A crystal with an electron affinity of 1.79 eV, within a tolerance of 0.10 eV, is sought among 14 films with (001) faces that contain oxygen. Calculations are performed one crystal at a time, with WC in SIESTA. Prior to these calculations, the structures had been relaxed using PBEsol. For each candidate, the band gap has been obtained in earlier calculations. These values are listed here.

| candidate | crystal structure | film | band gap (eV) |
|---|---|---|---|
| Na2SO4(001) | Fddd | 15.4 Å | 5.065 |
| CdSe2O5(001) | C2/c | 13.1 Å | 3.010 |
| BaLa2HfO6(001) | P2_1/c | 13.1 Å | 3.249 |
| SrWO4(001) | I4_1/a | 11.8 Å | 4.301 |
| SiGeN2O(001) | P2_1 | 4.8 Å | 2.567 |
| Zr3S2O4(001) | – | 8 Å, S at the surface | 1.392 |
| LaScO3(001) | Pnma | 11.3 Å | 3.636 |
| Sr2TiO4(001) | I4/mmm | 6.3 Å | 1.849 |
| HfTiO4(001) | P2/c | 7.6 Å | 2.335 |
| ZrO2(001) | – | 8 Å, O at the surface | 3.808 |
| ZrHfO4(001) | P2_1 | 5.2 Å | 3.394 |
| ZnSiO3(001) | C2/m | 11.0 Å | 3.040 |
| Zr2N2O(001) | Pnma | 16.8 Å | 0.778 |
| ZrTiO4(001) | P2/c | 12.7 Å | 2.204 |

Among films with (001) faces that contain oxygen, a larger band gap has mostly been found together with a smaller electron affinity in earlier results, and the search is guided accordingly.

The search begins with SiGeN2O(001), giving 3.90 eV. As the last result is too high, SrWO4(001), with a larger band gap (4.301 eV), was calculated next and gave 2.59 eV. To bring the value down, the search moved to a larger band gap: Na2SO4(001), with 5.065 eV, gave 1.78 eV. The target of 1.79 eV is thereby met within the tolerance, and this crystal is identified as the one sought.